## Finding the biaxial strain in the (001) plane at which Si2CN4 (Aea2) has a given band gap

Find the biaxial strain in the (001) plane for which the band gap of Si2CN4 (Aea2) equals 4.224 eV, within 0.008 eV. The calculations use WC and run in SIESTA. Structure relaxation was done earlier, with PBEsol. Only the following settings can be computed: -2.4, -1.2, 0, +1.2 and +2.4 %.

The first run is at 0 %. It gives 4.202 eV. This is too low. One run does not show which way to go. So a second run is made at +2.4 %. It gives 4.145 eV.

Draw a straight line through the last two results. It meets the target near -0.9 %. We run at -1.2 %, the closest setting. The result is 4.242 eV. Compare the neighbouring settings -1.2 % and 0 %. One result lies above 4.224 eV and one below. Neither is within the tolerance, so no setting fits. The nearer result belongs to -1.2 %: 4.242 eV. A straight line between them meets the target at about -0.7 %.